### Finding the thickness of a film with (110) faces that gives CaMgGe (half-Heusler) a chosen minimum direct gap

We want to know at which thickness of a film with (110) faces the minimum direct gap of CaMgGe (half-Heusler) comes to 0.77 eV, allowing a deviation of 0.01 eV. Calculations with WC in SIESTA give the answer. Before these calculations, the structures had been relaxed with another method, PBE. Keep in mind that the settings are fixed in advance. Only 4.8, 9.6, 14.4 and 19.2 Å can be used.

At 4.8 Å, the first run gives a value of 0.96 eV. The first run used a setting at one end of the range, and its value came out too high. Only settings on one side remain, so the next run uses 9.6 Å. It gives 0.90 eV. The value moved toward the target, though not far enough. So we continue to 14.4 Å, which gives 0.83 eV. The direction is right and the step too small. The next run, at 19.2 Å, gives 0.77 eV. That meets the target: at 19.2 Å, the value is 0.77 eV.

The following table shows each of the runs described above, in chronological order.

\begin{tabular}{lr}
\hline
thickness (Å) & minimum direct gap (eV) \\
\hline
4.8 & 0.96 \\
9.6 & 0.90 \\
14.4 & 0.83 \\
19.2 & 0.77 \\
\hline
\end{tabular}